## Screening crystals that contain chlorine by effective hole mass

The task is to find which of 11 crystals that contain chlorine has an effective hole mass of 1.19 mₑ, within 0.06 mₑ. The effective hole mass is calculated with PBE in GPAW 26.7.0, one candidate at a time. Earlier calculations give the minimum direct gap of every candidate. These values are collected in the following table.

<table>
<tr><th>candidate</th><th>structure</th><th>minimum direct gap (eV)</th></tr>
<tr><td>Cu2BrCl</td><td>P3m1</td><td>0.4</td></tr>
<tr><td>Na3BrCl2</td><td>P-6m2</td><td>3.9</td></tr>
<tr><td>K4NaCl5</td><td>C2/m</td><td>5.0</td></tr>
<tr><td>Cs2Pb2I3Cl3</td><td>Pmm2</td><td>1.9</td></tr>
<tr><td>NaZnHCl2</td><td>Pmmm</td><td>3.3</td></tr>
<tr><td>Pb2SbCl</td><td>P3m1</td><td>0.7</td></tr>
<tr><td>Cs2TeCl6</td><td>Fm-3m</td><td>2.9</td></tr>
<tr><td>Cs2Sn2I3Cl3</td><td>Pmmm</td><td>0.3</td></tr>
<tr><td>NaAgCl2</td><td>P4/mmm</td><td>3.2</td></tr>
<tr><td>Na3VP2Cl2</td><td>Fmm2</td><td>0.7</td></tr>
<tr><td>Cs2Pb2Br3Cl3</td><td>P-4m2</td><td>1.9</td></tr>
</table>

Earlier results for crystals that contain chlorine show that those with a larger minimum direct gap mostly have a larger effective hole mass. This guides the choice of the next candidate.

For NaAgCl2, the first candidate, the calculation gives an effective hole mass of 0.73 mₑ. This is too low, so the next candidate should have a larger minimum direct gap: Na3BrCl2, with a minimum direct gap of 3.9 eV. It gives 1.15 mₑ. Since the result is within the tolerance, the search has found its crystal.